# InAgSeS (I2_12_12_1): adjusting biaxial strain in the (010) plane to obtain a required density

The density of InAgSeS (I2_12_12_1) is to be brought to 5.150 g/cm³, within 0.007 g/cm³, by adjusting the biaxial strain in the (010) plane. All runs use PBE in VASP 6.6.1. Results can be obtained at -1, 0, +1 and +2 %. Intermediate or additional settings are not available.

The run at +1 % returns 5.104 g/cm³. At this stage the result is too low. It is known that stretching a crystal usually lowers its density. The search therefore moves to -1 %, where the value is 5.168 g/cm³. On a linear estimate from the last two runs, about -0.4 % is required. The run at 0 %, closest to this, gives 5.135 g/cm³. Between -1 % and 0 %, two neighbouring settings, the result passes through the target of 5.150 g/cm³. Neither setting, however, gives a value within the tolerance, so the search finds no match. The nearest value is 5.135 g/cm³, obtained with 0 %. Interpolating linearly gives an estimate of about -0.5 % for the target.